## Elemental crystals with a given elastic constant C33

Which of 12 elemental crystals has an elastic constant C33 of 659.2 GPa, within 20.0 GPa? The elastic constant C33 is calculated for one candidate at a time with r2SCAN in VASP.

Earlier calculations give the following volumes per atom for the candidates.

| candidate | structure | volume per atom (Å³) |
|---|---|---|
| Cu | hcp | 11.498 |
| Sc | hcp | 24.962 |
| Ti | hcp | 17.344 |
| Rh | hcp | 13.811 |
| Ir | hcp | 14.353 |
| Si | I4_1/amd | 15.209 |
| Fe | hcp | 9.879 |
| Re | hcp | 14.703 |
| In | P6/mmm | 26.991 |
| Au | hcp | 17.595 |
| Co | hcp | 10.577 |
| Zr | P6/mmm | 23.137 |

The choice is guided by earlier results for elemental crystals, in which the elastic constant C33 is mostly lower where the volume per atom is larger.

The first calculation, of Zr, yields 210.2 GPa. Too low, so the search turns to a smaller volume per atom, choosing Co (10.577 Å³), which gives 393.0 GPa. To raise the result, Fe, with a smaller volume per atom of 9.879 Å³, is calculated next: 659.0 GPa. This crystal is therefore the one sought, and the search ends.